For K2CuPbCl6 (Fm-3m), the volume per atom should reach 28.322 Å³, within 0.070 Å³. The pressure needed is found with MACE-MPA-0 in MACE 0.3.16. Calculations are available only at 0, 0.5, 1 and 1.5 GPa.

A first run at 0 GPa yields 28.762 Å³. The value so far is too high. Since pressure lowers the volume per atom, the next setting is 0.5 GPa, which gives 28.284 Å³. This is within the tolerance, so the search ends after two runs. Interpolating between the runs gives about 0.460 GPa for exactly 28.322 Å³.